The question is which of 11 crystals of space group F-43m reaches a formation energy of −0.7383 eV/atom, to within 0.0400 eV/atom. Each candidate is calculated in turn using r2SCAN in VASP 6.6.1.

The table below lists the mean nearest-neighbour distance of every candidate, taken from earlier calculations.

| candidate | mean nearest-neighbour distance (Å) |
|---|---|
| KNaNiF6 | 2.00 |
| Al5AuS8 | 2.34 |
| CsCuMoS4 | 2.48 |
| ZrMnIrGe | 2.68 |
| HfAlIrRu | 2.70 |
| Li2AuSb | 2.84 |
| LiMgPdSn | 2.80 |
| HfMnIrGe | 2.67 |
| TiMnIrGe | 2.59 |
| TaAlAgRu | 2.73 |
| Na2AlIn | 3.07 |

Earlier results for crystals of space group F-43m show that those with a larger mean nearest-neighbour distance mostly have a higher formation energy. This was used to guide the choice of the next candidate. TaAlAgRu is calculated first, with a result of −0.1140 eV/atom. Since the value is too high, the next candidate is CsCuMoS4, with a smaller mean nearest-neighbour distance of 2.48 Å. Its result is −0.7140 eV/atom. The result matches the target of −0.7383 eV/atom within the tolerance, so this crystal is the one sought.